The mean nearest-neighbour distance of YAlO3 (Pnma) should come to 1.977 Å, give or take 0.001 Å. We vary the strain along [001] under uniaxial stress and compute the mean nearest-neighbour distance with PBEsol in VASP. The search is limited to -2, -1, 0, +1 and +2 %. Runs at other settings are not possible.

Starting at 0 % yields 1.970 Å.

The current value is too low, and stretching a crystal usually moves its atoms apart. We therefore try +2 % and get 1.977 Å. That is close enough to 1.977 Å. The search stops after two runs.